## Finding a target formation energy among crystals that contain tungsten

This section describes a search among 10 crystals that contain tungsten for a formation energy of −0.5079 eV/atom, allowing 0.0200 eV/atom. Candidates are calculated one at a time with MACE-MPA-0 in MACE.

As a starting point, earlier calculations supply the mean nearest-neighbour distance of each candidate, summarised below.

```
candidate	mean nearest-neighbour distance (Å)
Ta2Co9W (R3m)	2.494
Co3Ni3WMo (P3m1)	2.490
Hf2V2WC5 (R-3m)	2.171
Fe7W (Im-3m)	2.506
Zr4WC5 (R-3m)	2.302
Nb2WMo2 (I4/mmm)	2.773
TiNbWC3 (P3m1)	2.181
ReW (Cmmm)	2.694
NbWSiC (R3m)	2.277
AlCoW (P3_112)	2.587
```

Among crystals that contain tungsten, a larger mean nearest-neighbour distance mostly goes with a higher formation energy, as earlier results show. This tells us which candidates to try first. Starting with Ta2Co9W, we obtain a formation energy of −0.1784 eV/atom. Since the value is too high, we choose NbWSiC, which has a smaller mean nearest-neighbour distance of 2.277 Å. The calculation yields −0.2032 eV/atom. Too high. Following the rule of thumb, we move to a smaller mean nearest-neighbour distance and calculate Hf2V2WC5 (2.171 Å), which gives −0.5182 eV/atom. This crystal therefore meets the target of −0.5079 eV/atom within the tolerance, and the search ends after three runs.